# Searching crystals of space group I-4m2 for a chosen maximum zone-centre phonon frequency without LO shift

One by one, 8 crystals of space group I-4m2 are calculated with PBEsol in the unnamed plane-wave code, with the goal of finding a maximum zone-centre phonon frequency without LO shift of 547.99 cm⁻¹ within 10.00 cm⁻¹.

The bulk modulus of every candidate is already known from earlier calculations and is collected below.

```
candidate    bulk modulus (GPa)
ThGaSi                    109.4
Hf2SiGeO8                 220.2
SiGe9                      70.5
CoNiCuMo                  250.3
Ga2InN3                   167.7
Mg2Zn2CdSe5                54.6
CdHg4S5                    60.5
In2CuSbSe2                 53.8
```

Among crystals of space group I-4m2, a higher bulk modulus has mostly gone together with a higher maximum zone-centre phonon frequency without LO shift in earlier results, and the search makes use of this.

A first calculation on In2CuSbSe2 yields 199.24 cm⁻¹. That falls short of the target, which points to a higher bulk modulus. The next candidate is Ga2InN3 (167.7 GPa), and it yields 643.27 cm⁻¹. This is too high, so a crystal with a lower bulk modulus is chosen next: ThGaSi, with a bulk modulus of 109.4 GPa. It gives 379.86 cm⁻¹. After three runs, the search closes without finding the crystal it was looking for. Judging from the results and the guiding rule, that crystal should have a bulk modulus somewhere between 109.4 GPa and 167.7 GPa, yet no remaining candidate lies in this interval. The nearest value obtained was 643.27 cm⁻¹, for Ga2InN3.